At which strain along [0001] under uniaxial stress does the minimum direct gap of GaBO3 (R-3c) come to 6.10 eV, within 0.01 eV? Calculations with HSE06@PBE in GPAW are used to answer this. Each structure had first been relaxed with PBEsol. Calculations are available only at the following settings: -1.6, -0.8, 0, +0.8 and +1.6 %.

At 0 %, the first run yields 6.04 eV. That falls short of the target, but one point alone does not indicate which way to go. A second run at +1.6 % gives 5.91 eV. A straight line through the last two runs reaches the target at about −0.74 %. The nearest available setting is −0.8 %, which gives 6.10 eV. This value is acceptable, being within the tolerance, and the search concludes with three runs in all.

Below, the runs set out above are listed in full, in the order in which they were made.

```
strain (%)	minimum direct gap (eV)
0	6.04
1.6	5.91
-0.8	6.10
```